# A search by formation energy among crystals of space group Cm

The task is to find, among 13 crystals of space group Cm, one with a formation energy of -1.017 eV/atom, within 0.020 eV/atom. Candidates are calculated one by one with r2SCAN+D3(BJ) in VASP.

Each candidate has a known volume per atom from earlier work. The values are these:

| candidate | volume per atom (Å³) |
|---|---|
| In6TeSe2S3 | 29.152 |
| Ga5InS6 | 22.233 |
| Ga2In4TeSe5 | 28.838 |
| BiSb3Se6 | 27.615 |
| WSnS4 | 20.798 |
| Al4Se3S | 24.054 |
| NbMoSe2S2 | 19.621 |
| Bi5SbTe9 | 34.598 |
| HfPt2TeSe2S3 | 22.405 |
| Mo2TeS3 | 19.884 |
| TiPt2Se4S2 | 20.943 |
| Al6Te2Se3S | 26.887 |
| GaSb3Te2Se3S | 27.642 |

Among crystals of space group Cm, earlier results link the two properties. When the volume per atom is larger, the formation energy is mostly higher. The choice follows this.

Start with Mo2TeS3. Result: -0.853 eV/atom. Since the result is too high, the next candidate has a smaller volume per atom. This is NbMoSe2S2, with 19.621 Å³. Its result: -1.008 eV/atom. The tolerance is met, so this is the crystal we wanted.